Among 11 crystals that contain lead, I looked for one with a band gap of 1.349 eV, give or take 0.100 eV. Each candidate was calculated separately with PBE in Quantum ESPRESSO.

The table below lists the formation energy of each candidate, as known from earlier calculations.

| candidate | formation energy (eV/atom) |
|---|---|
| Cs4SnPb3I12 (I4/m) | -1.1324 |
| HfNbPb2O6 (P4/mmm) | -2.2341 |
| TiAl2PbO6 (Imm2) | -2.4049 |
| Tl2SnPbI6 (P4/m) | -0.6944 |
| Mn2Pb2AsP (P4mm) | -0.0994 |
| SrZr2PbO6 (Pmm2) | -2.8477 |
| ZnPbAsP (R3m) | 0.0167 |
| BaPbAsBr (Pmm2) | -0.8698 |
| LaTaPb2O6 (R-3) | -2.3144 |
| SrHfTiPbO6 (I-4) | -2.8350 |
| Ca2Sn2Pb3Sb (P-4m2) | -0.3594 |

Earlier results for crystals that contain lead show that a higher formation energy mostly goes with a smaller band gap, so that's a useful guide for picking the next candidate.

ZnPbAsP comes first, at 0.000 eV.

That's too low, so next is a crystal with a lower formation energy: Cs4SnPb3I12, at -1.1324 eV/atom. It gives 1.303 eV.

This crystal fits 1.349 eV, which means the search is over after two runs.